The question for this part of the work was at what thickness of a film with (11-20) faces the band gap of MgZn3Se2S2 (P3m1) comes to 2.343 eV, within 0.030 eV. We answered it with PW91 calculations in GPAW. The geometries entering these calculations come from an earlier relaxation with PBE. Our runs are restricted to 4, 6, 8 and 10 Å, which means any answer must come from among these points.

Our starting point was 4 Å, where the calculation gave 3.062 eV.

After the first run, made at an extreme of the range, came out too high, the direction of the search was fixed, and the following run at 6 Å produced 2.410 eV.

The last step went in the right direction but not far enough, so we continued further to 10 Å, which gave 2.154 eV.

The runs at 6 Å and 10 Å enclose the target, and a run at 8 Å, between the two, gave 2.323 eV.

Since this is within the tolerance, the search was complete.